# Finding a desired maximum atomic spin moment among crystals with the half-Heusler structure

Target: a maximum atomic spin moment of 4.9 μB, within 0.2 μB. Candidates: 11 crystals with the half-Heusler structure. Method: PBEsol in the unnamed code, one candidate per run.

The volume per atom of the candidates, from earlier calculations, is listed below.

| candidate | volume per atom (Å³) |
|---|---|
| MnPtSb | 19.31 |
| MnNiSb | 16.40 |
| MnPdSb | 19.12 |
| GdPtSb | 23.63 |
| DyNiSb | 20.50 |
| MnCuSb | 17.77 |
| NiMoSi | 14.17 |
| VNiSi | 13.27 |
| HoNiSb | 20.50 |
| MnPtSn | 19.09 |
| DyPtBi | 24.65 |

This trend holds for crystals with the half-Heusler structure in earlier results: a larger volume per atom mostly means a larger maximum atomic spin moment. It guides the next choice. We start with MnCuSb. It gives 3.8 μB. Below the target, the search moves to a larger volume per atom and takes DyNiSb (20.50 Å³). This gives 4.8 μB. This crystal is the one sought, and the search stops.